## Adjustment of number of layers to obtain a given band gap in CaCl2 (R-3m)

At which number of layers does the band gap of CaCl2 (R-3m) come to 5.7 eV, within a tolerance of 0.1 eV? This is established through calculations with rev-vdW-DF2 using Quantum ESPRESSO. Results can be obtained at 1, 2, 3 and 5 layers, and at no other settings.

At 2 layers, the first run produces a value of 5.5 eV.

The value falls short of the target, but one run gives no indication of the direction to take. A second run at 5 layers gives 5.2 eV.

The value moved away from the target. The direction is therefore reversed, and a run at 1 layer produces 5.7 eV.

This value lies within the tolerance, and the search concludes.